Using UPET 0.3.1 with PET-MAD-S 1.6, I determine which of 9 crystals of space group Imm2 that contain tin has a shear modulus of 33.1 GPa, to within 2.0 GPa, by calculating one candidate after another. From earlier calculations I already have the formation energy for every candidate:

| candidate | formation energy (eV/atom) |
|---|---|
| GeSn4C | 0.508 |
| Au2SnS3 | −0.125 |
| Ge2SnC3 | 0.511 |
| Si3GeSn2 | 0.123 |
| Si5Ge2Sn2C | 0.309 |
| Ge4Sn | 0.030 |
| SnPb2C3 | 1.197 |
| Au3Sn | 0.021 |
| Au2SnTe3 | −0.081 |

In earlier results for crystals of space group Imm2 that contain tin, the ones with a higher formation energy have mostly shown a higher shear modulus. This guides which candidate I try next. I start with Si5Ge2Sn2C. Its shear modulus comes out as 45.9 GPa. The value is above the target. I move to Si3GeSn2, whose formation energy is lower (0.123 eV/atom), and obtain 36.3 GPa. I estimate with a straight line through the last two results that the target lies at a formation energy of about 0.061 eV/atom. The nearest remaining candidate, Ge4Sn (0.030 eV/atom), gives 32.0 GPa. With this crystal the target is met, and I end the search after three runs.